Using GPAW at the PBE level, we calculate the minimum optical phonon frequency of 9 crystals of space group P2_13 one at a time until a value of 122 cm⁻¹, within 6 cm⁻¹, is found. Earlier calculations provide the volume per atom for every candidate, as summarised in the following table.

```
candidate	volume per atom (Å³)
RuGe	14.60
FeSi	11.11
PtSi	15.29
AlCo	12.17
OsSi	13.70
PtGe	16.77
CoGe	12.48
CoSi	10.95
RuSi	13.32
```

The choice of candidates is guided by the observation, from earlier results for crystals of space group P2_13, that a larger volume per atom tends to coincide with a lower minimum optical phonon frequency.

RuGe is calculated first and gives 114 cm⁻¹. Since the result lies below the target, the next candidate should have a smaller volume per atom. The choice is OsSi (13.70 Å³), giving 121 cm⁻¹. The result agrees with 122 cm⁻¹ within the tolerance, so this crystal is the one sought.